**Identification of a crystal with the required mean nearest-neighbour distance among crystals that contain sulfur**

Among 15 crystals that contain sulfur, one with a mean nearest-neighbour distance of 2.6548 Å within 0.0300 Å is searched for. Each candidate is calculated in turn with PBEsol+D3 using SIESTA. Known values of the mean atomic mass for all candidates are as follows.

\begin{tabular}{lr}
\hline
candidate & mean atomic mass (u) \\
\hline
SnSeS (P3m1) & 76.58 \\
RbHS (P2\_1/m) & 39.51 \\
Zn4TeS3 (P3m1) & 60.66 \\
Mg5Se2S3 (R3m) & 37.56 \\
Cd5HgSeS5 (P31m) & 83.49 \\
CsKS3 (Cmc2\_1) & 53.64 \\
Zn4SO3 (P-43m) & 42.70 \\
LiCuS (P4\_2/mmc) & 34.18 \\
Hg4Te3S (Pmm2) & 152.15 \\
Zn4S3O (P-43m) & 46.71 \\
Cd2SeS (P3m1) & 83.96 \\
LaAlS3 (R-3c) & 52.41 \\
Sb4Se3S3 (Cm) & 82.01 \\
Zn3SeS2 (I-4m2) & 56.54 \\
Cd2SeS (Cm) & 83.96 \\
\hline
\end{tabular}

Earlier results for crystals that contain sulfur show that those with a higher mean atomic mass mostly have a larger mean nearest-neighbour distance. This is used to guide the choice of candidates.

Sb4Se3S3 is calculated first, giving 2.7483 Å.

Too high. A lower mean atomic mass is chosen next, that of SnSeS (76.58 u), which yields 2.6469 Å.

The search among the crystals ends here, since this one fulfils the condition.